The target is a mean nearest-neighbour distance of 1.7965 Å for Si2C3 (I-4m2), with a tolerance of 0.0007 Å, and the setting to be varied is the strain along [001] under uniaxial stress. The calculations are done with LDA in CP2K 2026.2. The calculations are possible at the settings -2.4, -1.2, 0, +1.2 and +2.4 % and at no others.

As a starting point, a run at 0 % yields 1.7977 Å. Stretching a crystal usually moves its atoms apart, as is known from physics. With the current value too high, this fixes the side on which the next setting lies, and -1.2 % was therefore run. Its result was 1.7943 Å. The closest result is that of 0 %, with 1.7977 Å. It belongs to one of the two neighbouring settings -1.2 % and 0 %, whose results enclose the target of 1.7965 Å without either falling within the tolerance. A straight line between them reaches the target at about -0.4 %.